NaCl (rock salt): the share of Cl replaced by Br required for a given longitudinal speed of sound

The share of Cl replaced by Br at which the longitudinal speed of sound of NaCl (rock salt) reaches 4.37 km/s, within 0.09 km/s, was determined by calculations with PBEsol in GPAW. Runs can only be carried out at the following settings: 0, 25, 50, 75 and 100 %.

A first run was made at 50 % and gave 3.88 km/s.
Too low a value was obtained, and one run does not show which way to go. A second run at 0 % gave 4.64 km/s.
The last two runs, joined by a straight line, reach the target at about 18 %. The run at 25 %, the nearest available setting, gave 4.21 km/s.
Neither 0 % nor 25 % gives a result within the tolerance, although the target of 4.37 km/s lies between their results and no available setting lies between them. The closest value, 4.21 km/s, was obtained with 25 %. The target would be reached at about 16 % on a straight line between the two.

For reference, the runs are collected in the table below, in order of execution.

```
share replaced (%)  longitudinal speed of sound (km/s)
50                                                3.88
0                                                 4.64
25                                                4.21
```